You want to know what share of Si replaced by Ge brings the density of states near the Fermi level of WSi2 (I4/mmm) to 0.110 states/eV per atom, give or take 0.005 states/eV per atom. I find out with r2SCAN in the unnamed code. I can run the calculations at 0, 12.5, 62.5, 87.5 and 100 % and at no other settings.

At 100 %, the first run comes out at 0.223 states/eV per atom. The first run was made at an extreme of the available settings, and the value obtained was too high. Only the settings on one side therefore remain, and 87.5 % is taken next. It gives 0.207 states/eV per atom. The linear estimate from the last two runs puts the target at about 12 %. At 12.5 %, the closest setting I can use, the value is 0.112 states/eV per atom. That is within the tolerance, and the search stops here.

Here are all of those runs in one table, in the order I made them.

| share replaced (%) | DOS within 0.4 eV of the Fermi level (states/eV per atom) |
|---|---|
| 100 | 0.223 |
| 87.5 | 0.207 |
| 12.5 | 0.112 |